For SnPbO2 (P4mm), the question is which biaxial strain in the (001) plane gives a mean nearest-neighbour distance of 2.284 Å, with a tolerance of 0.002 Å. The runs use rev-vdW-DF2 in VASP. Calculations are available only at 0, +1.2, +2.4 and +3.6 %.

At 0 %, the first calculation gives 2.259 Å.

So far the value is too low. It is known that stretching a crystal usually moves its atoms apart, and this points to +2.4 % as the next setting. The calculation there gives 2.283 Å.

The target is reached within the tolerance, and the search finishes here.